Which of 12 films with (001) faces that contain tin has an electron affinity of 3.7 eV, within 0.1 eV? To answer this, we calculate the electron affinity with PBEsol in VASP, one candidate at a time.

We begin with what is already known. Earlier calculations provide the band gap for every candidate, and these values are collected here.

```json
[
  {"candidate": "SnF2(001)", "crystal structure": "P4_12_12", "film": "10.3 Å", "band gap (eV)": 2.825},
  {"candidate": "Na2CdSnS4(001)", "crystal structure": "I-42m", "film": "9.9 Å", "band gap (eV)": 0.425},
  {"candidate": "HfSnO4(001)", "crystal structure": "P2_1/c", "film": "8.0 Å", "band gap (eV)": 2.340},
  {"candidate": "MgSnS2(001)", "crystal structure": "–", "film": "10 Å, Sn at the surface", "band gap (eV)": 0.619},
  {"candidate": "Ba2SnO4(001)", "crystal structure": "I4/mmm", "film": "6.6 Å", "band gap (eV)": 2.345},
  {"candidate": "ZnSn2O5(001)", "crystal structure": "Cmcm", "film": "10.3 Å", "band gap (eV)": 0.810},
  {"candidate": "Si3Sn(001)", "crystal structure": "Cmcm", "film": "4.0 Å, H-capped", "band gap (eV)": 1.987},
  {"candidate": "Sn3S2O4(001)", "crystal structure": "–", "film": "8 Å, S at the surface", "band gap (eV)": 0.827},
  {"candidate": "MgSn2O5(001)", "crystal structure": "Cmcm", "film": "5.1 Å", "band gap (eV)": 0.205},
  {"candidate": "Sn(001)", "crystal structure": "diamond", "film": "4.9 Å, H-capped", "band gap (eV)": 1.674},
  {"candidate": "Ge3Sn2O10(001)", "crystal structure": "–", "film": "7 Å, Sn at the surface", "band gap (eV)": 0.173},
  {"candidate": "ZnSi2SnO6(001)", "crystal structure": "C2/c", "film": "5.1 Å", "band gap (eV)": 3.968}
]
```

Since earlier results for films with (001) faces that contain tin show that a larger band gap mostly goes with a smaller electron affinity, we can use the band gap to guide the choice.

We begin with SnF2(001). Its electron affinity comes out as 2.6 eV.

That is too low, so the next candidate should have a smaller band gap: Sn(001), at 1.674 eV. It gives 3.7 eV.

This crystal therefore meets the target, and the search stops after two runs.